We searched 9 crystals that contain barium for one with a minimum direct gap of 9.74 eV, to within 0.10 eV. Candidates were calculated one after the other with PBE0@PBE in GPAW 26.7.0. Before these calculations, the structures were relaxed with a different method, PBEsol. For all candidates, the mean atomic mass is already known. The values are given in the following table.

```
candidate,mean atomic mass (u)
BaSeS3 (P2_1/m),62.50
BaLiF3 (cubic perovskite),40.25
BaSrZr2O6 (Fm-3m),50.34
BaHf2SnO6 (Pmm2),70.90
BaHf2PbO6 (Pmm2),79.75
BaSrZr2O6 (Amm2),50.34
Ba3SbAs (Pm-3m),121.73
CsBaI3 (Pnma),130.19
BaZr2SnO6 (P4/mmm),53.45
```

For crystals that contain barium, earlier results indicate that the minimum direct gap is mostly smaller where the mean atomic mass is higher. The choice of candidates follows this trend. A first calculation for BaZr2SnO6 gives 4.74 eV. Too low a value calls for a lower mean atomic mass. The next candidate is BaLiF3, at 40.25 u, and it gives 9.68 eV. That matches the target of 9.74 eV, so this is the crystal sought, found after two runs.